Pressure required for a given mean nearest-neighbour distance of SrYIr4C4 (F222)

Target: a mean nearest-neighbour distance of 2.164 Å for SrYIr4C4 (F222), within 0.001 Å. Variable: pressure. Method: PBEsol in VASP. Only the settings 0, 2, 4, 6 and 8 GPa are accessible to the calculations.

Run 1 is made at 4 GPa. Result: 2.153 Å. So far the result is too low. It is known that pressure usually brings the atoms closer together. The next setting is therefore 0 GPa, and it yields 2.165 Å.

The value is within the tolerance. The search ends. By interpolation, the value would equal 2.164 Å exactly at about 0.33 GPa.